### Finding the biaxial strain in the (0001) plane that gives Si4GeSn3 (P3m1) the wanted density

Using PBEsol in VASP, we look for the biaxial strain in the (0001) plane at which Si4GeSn3 (P3m1) has a density of 4.530 g/cm³, give or take 0.010 g/cm³. Calculations are only available at the following settings: -1.6, -0.8, 0, +0.8 and +1.6 %.

The starting point is -0.8 %, with a result of 4.467 g/cm³.

The value so far is too low. Since stretching a crystal usually lowers its density, the next setting to try is -1.6 %, which gave 4.524 g/cm³.

This is close enough to the target of 4.530 g/cm³, and the search ends after two runs.